Matching a wanted mean nearest-neighbour distance within a set of crystals of space group P4/mmm

The aim is to find, among 14 crystals of space group P4/mmm, a crystal whose mean nearest-neighbour distance is 3.152 Å to within 0.030 Å. Candidates are calculated one after another using PET-OMAD-S in UPET. The candidates and their mean atomic mass, which is already known, are given below.

```
candidate    mean atomic mass (u)
NaSn                           71
Cu3Ru                          73
Nb2SiC                         56
AlCuRh2                        74
Ti2CuAg                        67
AlPb                          117
VWSi2Ge2                       73
TaAsP                          96
GaPb2SbO6                      70
TiRu2Mo                        86
LaSn2Pb                       146
NbAl2Ru3                       75
ZnCd3Pb2Se6                   108
CsCaIBr2                       92
```

Among crystals of space group P4/mmm, a higher mean atomic mass has in earlier results mostly gone together with a larger mean nearest-neighbour distance. The search makes use of this tendency. LaSn2Pb is calculated first. Its mean nearest-neighbour distance is 3.381 Å. Since the value exceeds the target, the next candidate has a lower mean atomic mass. This is AlPb (117 u), which yields 3.172 Å. This candidate satisfies the target within the tolerance, which completes the search after two runs.